Target band gap for ZrHfN2O (Cm): a scan over share of O replaced by S

The target is a band gap of 1.562 eV for ZrHfN2O (Cm), with a tolerance of 0.030 eV. The setting varied is the share of O replaced by S. Each run uses r2SCAN in VASP. The set of possible settings was limited to 0, 33.3, 66.7 and 100 %.

At 100 %, the calculation yields 1.283 eV.

Since the first setting lies at one end of the range, a result that is too low leaves only one side open. The search moves to 66.7 %. This run gives 1.572 eV. The run at 66.7 % gives 1.572 eV, which is close enough to 1.562 eV. This concludes the search.